The density of HfNiSi (half-Heusler) depends on the share of Si replaced by Pb. The aim is a value of 9.9 g/cm³, within 0.2 g/cm³. The runs use SevenNet-0 in SevenNet. Calculations are available only at 0, 25, 50, 75 and 100 %.

The starting point is 0 %. There the value is 9.0 g/cm³. The first run used an extreme setting. Its value was too low. Only settings on one side remain. The next run uses 50 %. It gives 10.9 g/cm³. The last two runs define a straight line. It meets the target at about 24 %. The next run is at 25 %, the nearest available setting, and gives 10.0 g/cm³. The target of 9.9 g/cm³ is reached within the tolerance. The search ends after three runs.